# Choosing from films with (010) faces that contain oxygen on the basis of ionisation energy

Candidates are drawn from 8 films with (010) faces that contain oxygen, and for each in turn the ionisation energy is calculated with vdW-DF-cx in SIESTA. The aim is a value of 5.1 eV, within 0.1 eV. Before these calculations, the structures were relaxed with PBEsol.

The following table gives, for each candidate, the band gap as found in earlier calculations.

```
candidate        crystal structure    film  band gap (eV)
NbNO(010)                   P2_1/c   7.5 Å          0.953
MgZnO2(010)                   C2/m   7.5 Å          0.949
HfTiO4(010)               P2_12_12  10.1 Å          2.866
ZrO2(010)                   P2_1/c  10.4 Å          2.257
LiLa2TaO6(010)              P2_1/c  11.5 Å          3.508
MgZn3O4(010)                    Cm   8.1 Å          1.881
In2Ag3BiO6(010)               C2/m  10.2 Å          1.600
TaVO5(010)                  P2_1/m   7.4 Å          1.649
```

Earlier results for films with (010) faces that contain oxygen show that those with a larger band gap mostly have a higher ionisation energy. This guides the choice of candidate. The search begins with HfTiO4(010), which gives 6.6 eV. The result exceeds the target. The next candidate is therefore MgZn3O4(010), whose band gap is smaller at 1.881 eV, and it yields 5.9 eV. The value lies above the target, so In2Ag3BiO6(010), whose band gap of 1.600 eV is smaller, is calculated next, giving 5.1 eV. That result is within the tolerance, and this crystal is therefore the one sought.